### Finding the biaxial strain in the (001) plane that gives SiGe (Pmm2) the wanted mean nearest-neighbour distance

We want to find the biaxial strain in the (001) plane at which SiGe (Pmm2) has a mean nearest-neighbour distance of 2.3959 Å, within 0.0010 Å. The runs are done with Tersoff in LAMMPS. Keep in mind that calculations are available only at 0, +0.8, +1.6 and +2.4 %, so the answer has to be one of these settings.

At 0 %, the first calculation yields 2.3815 Å. So far the result is too low. Recall that stretching a crystal usually moves its atoms apart. Following that, we try +0.8 % next and obtain 2.3886 Å. Fitting a straight line to the last two results suggests +1.62 %. Rounding to the nearest available setting, we run +1.6 % and get 2.3958 Å. This meets the target of 2.3959 Å within the tolerance, so no further runs are needed.